Which of 11 crystals that contain nitrogen has a band gap of 0.67 eV, within 0.08 eV? I calculate the band gap candidate by candidate with LDA in GPAW. The crystal structures were relaxed beforehand with PBE. For every candidate I already have the mean atomic mass:

```json
[
  {"candidate": "InN (rock salt)", "mean atomic mass (u)": 64.41},
  {"candidate": "Ti5SnN8 (R-3m)", "mean atomic mass (u)": 33.58},
  {"candidate": "ZnGeN2 (Pna2_1)", "mean atomic mass (u)": 41.51},
  {"candidate": "GaBSbN3 (P3m1)", "mean atomic mass (u)": 40.72},
  {"candidate": "Sc4Al2InN7 (Cm)", "mean atomic mass (u)": 31.90},
  {"candidate": "Al2B2SbN3 (Amm2)", "mean atomic mass (u)": 29.92},
  {"candidate": "Ti2N2O (Cmc2_1)", "mean atomic mass (u)": 27.95},
  {"candidate": "YAl5N6 (P3m1)", "mean atomic mass (u)": 25.65},
  {"candidate": "LaScGaN3 (P3m1)", "mean atomic mass (u)": 49.27},
  {"candidate": "ScInN2 (P3m1)", "mean atomic mass (u)": 46.95},
  {"candidate": "TaAlN2 (P-3m1)", "mean atomic mass (u)": 58.99}
]
```

For crystals that contain nitrogen, earlier results show the mean atomic mass and the band gap mostly moving in opposite directions: a higher mean atomic mass, a smaller band gap. I choose the candidates with this in mind.

I start with ZnGeN2. Its band gap comes out as 1.72 eV. The value is above the target. I move to TaAlN2, whose mean atomic mass is higher (58.99 u), and obtain 0.00 eV. Linear estimate from the last two results: the target at a mean atomic mass near 52.18 u. The closest remaining candidate is LaScGaN3, with 49.27 u, and it yields 0.66 eV. This crystal is the one I was looking for, so the search ends here.